## Screening crystals of three elements by basal-plane thermal expansion coefficient at 300 K

The task is to find which of 14 crystals of three elements has a basal-plane thermal expansion coefficient at 300 K of 3.5 ×10⁻⁶/K, to within 0.3 ×10⁻⁶/K. Calculations with PBEsol in Quantum ESPRESSO 7.5 give the basal-plane thermal expansion coefficient at 300 K of one candidate at a time.

The following table reports the Debye temperature of each candidate as known from earlier calculations.

| candidate | elastic Debye temperature (K) |
|---|---|
| CuScO2 (R-3m) | 459 |
| KLiSe (P4/nmm) | 273 |
| SrZn2N2 (P-3m1) | 512 |
| B3AsN2 (I-4m2) | 1133 |
| KNbS2 (P6_3/mmc) | 426 |
| CdGeN2 (R3m) | 371 |
| NaNbS2 (P6_3/mmc) | 446 |
| InBN2 (P-4m2) | 651 |
| AlCuO2 (R-3m) | 624 |
| HfTaC2 (P4/mmm) | 576 |
| GaCuO2 (P6_3/mmc) | 474 |
| GaAlN2 (P3m1) | 726 |
| LaScO3 (P-6m2) | 378 |
| KNbO2 (P6_3/mmc) | 601 |

The choice follows a trend from earlier results for crystals of three elements: those with a higher Debye temperature mostly have a smaller basal-plane thermal expansion coefficient at 300 K. First in line is AlCuO2, with a calculated basal-plane thermal expansion coefficient at 300 K of 9.2 ×10⁻⁶/K. Since the value is too high, the search moves to GaAlN2, whose Debye temperature is higher at 726 K. Its result is 3.4 ×10⁻⁶/K. This meets the target of 3.5 ×10⁻⁶/K, so this crystal is the one sought.